### Searching crystals that contain silicon for one with the wanted minimum direct gap

My goal was to find, among 8 crystals that contain silicon, one whose minimum direct gap comes to 4.7 eV within 0.1 eV. I ran B3LYP calculations in the unnamed code for one candidate at a time. The atomic positions and cells were taken from a prior PBEsol relaxation. The mean atomic mass is already known for every candidate, and I list it below.

```
candidate           mean atomic mass (u)
ZrSi3O8 (Cmmm)                      25.3
Si3SnO8 (Cmmm)                      27.6
TiSi3O8 (Cmmm)                      21.7
SiO2 (I-42d)                        20.0
Hf2SiGeO8 (Cmm2)                    48.8
Si3GeO8 (Cmmm)                      23.7
Ti2Pt2SiGe (P-4m2)                  97.8
SiGeSn2O8 (Cmm2)                    38.8
```

For crystals that contain silicon, previous results suggest that a higher mean atomic mass tends to mean a smaller minimum direct gap, and I picked candidates accordingly. For Si3GeO8, my first calculation, I got 6.2 eV. Too high. Next I took Hf2SiGeO8, whose mean atomic mass is higher (48.8 u), and got 4.9 eV. The result exceeded the target, and a candidate with a higher mean atomic mass was chosen, Ti2Pt2SiGe at 97.8 u. This gave 2.1 eV. After three runs, I have to stop the search without a match. Going by the results so far and the rule I used to pick candidates, the crystal we want should have a mean atomic mass between 48.8 u and 97.8 u, but none of the candidates I haven't tried yet falls in that range. The closest I got was Hf2SiGeO8's, at 4.9 eV.